Selection of crystals of three elements by density of states near the Fermi level

The task is to identify which of 13 crystals of three elements has a density of states near the Fermi level of 0.603 states/eV per atom, within 0.030 states/eV per atom. The density of states near the Fermi level is calculated for one candidate at a time with r2SCAN in VASP. The crystal structures used here had previously been relaxed with rVV10.

The mean atomic mass of each candidate is already known and is listed below.

```
candidate         mean atomic mass (u)
ReBrN (P-6m2)                    93.37
B2SbN (P-3m1)                    39.35
B2PN (P-3m1)                     16.65
MoSn2Se6 (C2/m)                  89.69
NbVS4 (P-6m2)                    45.35
Zr2MoSe6 (C2/m)                  83.58
TiTeS (P-6m2)                    69.18
NbTeS (P-6m2)                    84.19
V2Ge2Te5 (P-3m1)                 98.35
ReAsBr (P-6m2)                  113.68
TcBrN (P-6m2)                    63.64
RePBr (P-6m2)                    99.03
AlInAs2 (P-3m1)                  72.91
```

For crystals of three elements, earlier results indicate that the density of states near the Fermi level is mostly higher where the mean atomic mass is higher. This trend is used to select the next candidate.

The search begins with B2PN. Its density of states near the Fermi level is calculated as 0.092 states/eV per atom. With the result too low, a candidate with a higher mean atomic mass is selected, namely TiTeS at 69.18 u. It yields 0.617 states/eV per atom. This is the crystal in question, and no further candidates are examined.